### Search among crystals of the ReO3 type for a set lattice parameter a

Task: find which of 11 crystals of the ReO3 type has a lattice parameter a of 5.8682 Å, within 0.0700 Å. The lattice parameter a is calculated for one candidate at a time, with PBE in VASP. The table lists the known mean atomic mass of each candidate.

```
candidate  mean atomic mass (u)
Ti3H                         36
TiBr3                        72
SnCl3                        56
Ga3C                         55
La3Hf                       149
CdTe3                       124
In3As                       105
SnO3                         42
MoH3                         25
Ga3B                         55
AlC3                         16
```

The choice follows a trend seen in earlier results. For crystals of the ReO3 type, those with a higher mean atomic mass mostly have a larger lattice parameter a.

Start: Ga3B, with a lattice parameter a of 4.3190 Å.

The result is below target. We move to a higher mean atomic mass and pick CdTe3 (124 u). Result: 5.6919 Å.

Below target. Next candidate: La3Hf, whose mean atomic mass is higher at 149 u. Result: 5.9082 Å.

This is the crystal in question, and the search is done.